We looked for a crystal among 10 crystals of space group P3m1 whose volume per atom is 10.1 Å³, with a tolerance of 0.4 Å³. Each candidate was calculated in turn with PBEsol in VASP. To guide the search, the table shows the known mean atomic mass of each candidate.

<table>
<tr><th>candidate</th><th>mean atomic mass (u)</th></tr>
<tr><td>YAl2SiGe</td><td>48.72</td></tr>
<tr><td>B3SbAs2</td><td>50.67</td></tr>
<tr><td>Ga2In2AsN3</td><td>60.75</td></tr>
<tr><td>TiVMo2N4</td><td>43.34</td></tr>
<tr><td>Si3C</td><td>24.07</td></tr>
<tr><td>GaBSbP</td><td>58.32</td></tr>
<tr><td>Cd5Hg3SeS7</td><td>91.70</td></tr>
<tr><td>AlWN2</td><td>59.71</td></tr>
<tr><td>Y2Sc3BN6</td><td>33.96</td></tr>
<tr><td>ScTiN2</td><td>30.21</td></tr>
</table>

Our choice was guided by earlier results for crystals of space group P3m1, where those with a higher mean atomic mass mostly also have a larger volume per atom.

1. The first candidate is Y2Sc3BN6, and its volume per atom comes out as 11.2 Å³.
2. Since this is too high, the next candidate should have a lower mean atomic mass. We chose ScTiN2 (30.21 u) and got 10.1 Å³.

This matches 10.1 Å³ within the tolerance, so the search is over.